This search looks for the biaxial strain in the (001) plane at which the minimum direct gap of Rb2MgZnF6 (P4/mmm) equals 5.84 eV, with a tolerance of 0.01 eV. The calculations are done with PBEsol in VASP. Only the settings -0.75, 0, +0.75 and +1.5 % can be computed.

Starting at 0 %, the calculation returns 5.80 eV. Since the value is too low and one run cannot indicate the direction, +1.5 % is tried next and gives 5.71 eV. The last two runs, joined by a straight line, meet the target near -0.67 %. Of the available settings, -0.75 % is closest. It gives 5.84 eV. The search ends here, after three runs. The result is within the tolerance.